Goal: among 9 crystals that contain arsenic, find one whose minimum direct gap is 1.76 eV within 0.06 eV. Calculations use PBE+D2 in Quantum ESPRESSO 7.5, one crystal at a time. Earlier calculations give the volume per atom of each candidate. They are listed below.

```json
[
  {"candidate": "Al3As2P", "structure": "P3m1", "volume per atom (Å³)": 21.69},
  {"candidate": "KSr2AsBr2", "structure": "P-6m2", "volume per atom (Å³)": 34.44},
  {"candidate": "Al4As3P", "structure": "P-43m", "volume per atom (Å³)": 21.88},
  {"candidate": "LiMgAs", "structure": "half-Heusler", "volume per atom (Å³)": 19.17},
  {"candidate": "BAs", "structure": "zinc blende", "volume per atom (Å³)": 13.60},
  {"candidate": "KSr2AsCl2", "structure": "P-6m2", "volume per atom (Å³)": 31.87},
  {"candidate": "KSr2AsI2", "structure": "P-6m2", "volume per atom (Å³)": 38.17},
  {"candidate": "GaIn2AsP2", "structure": "Imm2", "volume per atom (Å³)": 23.92},
  {"candidate": "AlAs", "structure": "wurtzite", "volume per atom (Å³)": 22.51}
]
```

Among crystals that contain arsenic, volume per atom and minimum direct gap mostly move in opposite directions: a larger volume per atom tends to mean a smaller minimum direct gap. This guides our choice. We calculate GaIn2AsP2 first and get 0.68 eV. That falls short. A smaller volume per atom should help, so we take BAs with 13.60 Å³. It yields 3.30 eV. Fitting a straight line to the last two results points to about 19.67 Å³ in volume per atom. Among those left, LiMgAs is nearest with 19.17 Å³. Its result is 1.81 eV. The result meets the target of 1.76 eV, so this is our crystal.